## Crystals that contain titanium: locating a crystal by its volume per atom

Question: which of 13 crystals that contain titanium has a volume per atom of 14.6 Å³, within 0.3 Å³? Volume per atom was calculated one candidate at a time with PBEsol+D4 in GPAW.

The mean atomic mass of each candidate is already known:

```
candidate   structure  mean atomic mass (u)
Ti3Al           P-6m2                 42.65
TiRh3      Cu3Au type                 89.15
TiSe        NiAs type                 63.42
TiC         rock salt                 29.94
Ti2O        CdI2 type                 37.24
Ti3Si           Fm-3m                 42.92
TiAl3            Pmm2                 32.20
TiO             Pm-3m                 31.93
TiB2           P6/mmm                 23.16
TiSi             Cmmm                 37.98
Ti3Ta           Fm-3m                 81.14
TiAg           P4/nmm                 77.87
TiAl        CsCl type                 37.42
```

For crystals that contain titanium, previous results show a trend: higher mean atomic mass, mostly larger volume per atom. The choice of candidates follows it.

TiO first: 10.9 Å³. Since the value is too low, a higher mean atomic mass is needed. TiAg, with 77.87 u, gives 16.3 Å³. Linear estimate from the last two points: mean atomic mass about 63.41 u. Nearest candidate left: TiSe at 63.42 u. Result: 16.2 Å³. That is above target. Next is Ti3Si, with a lower mean atomic mass of 42.92 u. Result: 14.8 Å³. That is close enough to 14.6 Å³ to be within the tolerance, so this crystal is the one sought.